This section describes a search over 10 films with (101) faces. The target is a work function of 5.08 eV, with a tolerance of 0.03 eV, and each work function is computed with PBEsol in VASP, one candidate at a time.

From earlier calculations, the mean nearest-neighbour distance of each candidate is already known. The values are listed below.

```
candidate       crystal structure                     film  mean nearest-neighbour distance (Å)
TiAl(101)                  P4/mmm                    9.2 Å                               2.7455
SrCo2P2(101)               I4/mmm                    3.5 Å                               2.3088
Mn2Fe3Ni5(101)                  –  10 Å, Mn at the surface                               2.4432
SrCo2As2(101)              I4/mmm                   11.1 Å                               2.4213
BaRu2BiAs(101)                  –   8 Å, Bi at the surface                               2.6165
La2BiO2(101)               I4/mmm                    7.7 Å                               2.4634
Co10B3C2(101)                   –    8 Å, C at the surface                               1.9933
CuBi2(101)                 I4/mcm                    8.8 Å                               2.7263
SrFe2As2(101)              I4/mmm                   11.1 Å                               2.4427
Ni2B(101)                  I4/mcm                    4.8 Å                               2.0319
```

In films with (101) faces, as earlier results show, the work function mostly decreases as the mean nearest-neighbour distance becomes larger. This served as our guide in the search.

The first candidate is SrCo2As2(101), and its work function comes out as 4.31 eV. The result is below the target. We therefore pick SrCo2P2(101), whose mean nearest-neighbour distance is smaller at 2.3088 Å, and obtain 4.57 eV. A linear estimate from the last two results gives a mean nearest-neighbour distance of about 2.0881 Å. The closest remaining candidate is Ni2B(101), at 2.0319 Å. It gives 5.07 eV. That is within tolerance: Ni2B(101) gives 5.07 eV, against a target of 5.08 eV.